Calculations with HSE03 in VASP 6.6.1 are used to find, among 13 films that contain tellurium, one whose electron affinity is 3.48 eV within 0.03 eV. Candidates are taken one at a time. The geometries were taken from an earlier relaxation with PBEsol. Values of the band gap for all candidates, obtained in earlier calculations, are collected in the table below.

| candidate | crystal structure | film | band gap (eV) |
|---|---|---|---|
| CdTe(11-20) | wurtzite | 9.2 Å | 2.3 |
| GeSnTe2(010) | Cm | 6.4 Å | 0.5 |
| Zn2TeS(11-20) | P3m1 | 8.1 Å | 2.8 |
| GeSnTeSe(11-20) | R3m | 8.3 Å | 0.9 |
| MgZnHgTe3(100) | Imm2 | 11.2 Å | 1.8 |
| Zn5TeSe2S2(100) | Imm2 | 8.0 Å | 2.3 |
| Ge2SnTe3(010) | Cm | 8.5 Å | 0.8 |
| PbTe(001) | rock salt | 9.6 Å | 1.1 |
| HgTe(10-10) | wurtzite | 4.0 Å | 1.4 |
| Ag6TeO6(11-20) | R-3 | 5.1 Å | 0.8 |
| Hg3Te2Se(100) | I-4m2 | 6.8 Å | 1.1 |
| ScAlTeC(11-20) | R3m | 15.2 Å | 0.9 |
| Pb2TeS(110) | P4/mmm | 12.6 Å | 0.8 |

For films that contain tellurium, previous results indicate that the band gap and the electron affinity tend to move in opposite directions, a larger band gap mostly accompanying a smaller electron affinity. The next candidate is chosen with this in mind. The first candidate is PbTe(001), with an electron affinity of 3.60 eV. This is too high, so the next candidate has a larger band gap: HgTe(10-10), with 1.4 eV. It gives 3.86 eV. With HgTe(10-10) the result moves the wrong way, so the band gap is only a rough guide. The search continues from here. Since the result exceeds the target, CdTe(11-20) is chosen next for its larger band gap of 2.3 eV. Its value is 3.48 eV. Being within the tolerance, this crystal satisfies the search, and no further candidates are examined.